The exercise asked which of 11 crystals of three elements had a band gap of 1.761 eV, within 0.200 eV. The band gap was calculated with BLYP in Quantum ESPRESSO 7.5, one candidate at a time. The calculations started from structures that had been relaxed with HSE06.

Before any runs were made, the mean atomic mass of every candidate was available, and the table listed it.

```
candidate	mean atomic mass (u)
LiInS2 (R-3m)	46
LiInSe2 (R-3m)	70
LaBiO4 (C2/c)	69
Ge2TeSe (R3m)	88
CaPb2O5 (C2/c)	67
Co2As2O7 (C2/m)	35
LiInO2 (R-3m)	38
Li2CO3 (P6_3/mmc)	12
Sr3SiO (Pnma)	61
Na2CO3 (P6_3/mmc)	18
CaSi2O5 (C2/c)	22
```

For crystals of three elements, earlier results indicated that a higher mean atomic mass mostly went with a smaller band gap. We used this to choose among the candidates.

Starting with LiInO2, we found a band gap of 2.546 eV. Since the last result was too high, a candidate with a higher mean atomic mass was taken. For Sr3SiO (61 u), 0.368 eV was obtained. From the last two results, a linear estimate gave a mean atomic mass of about 46 u. Of those not yet calculated, LiInS2 was nearest at 46 u. It gave 1.681 eV. The result was within the tolerance of the target, which identified this crystal as the one sought.